Setting the pressure of NiSi (Pnma) by varying the biaxial strain in the plane normal to [001]

We ask at which biaxial strain in the plane normal to [001] the pressure of NiSi (Pnma) reaches 2.6 GPa, within 0.5 GPa. We answer this with PBE calculations in the unnamed plane-wave code. Calculations are available only at -3.41, -1.74, -1.17, +0.85, +1.07 and +4.33 %.

At -1.74 %, the first calculation yields 3.6 GPa. The result to date is too high. The next step follows from the fact that stretching a crystal lowers the pressure in it. Setting +0.85 % gives -1.6 GPa.

A straight line through the last two runs reaches the target near -1.24 %. The nearest available setting is -1.17 %. It gives 2.4 GPa. This is within the tolerance, so no further run is needed.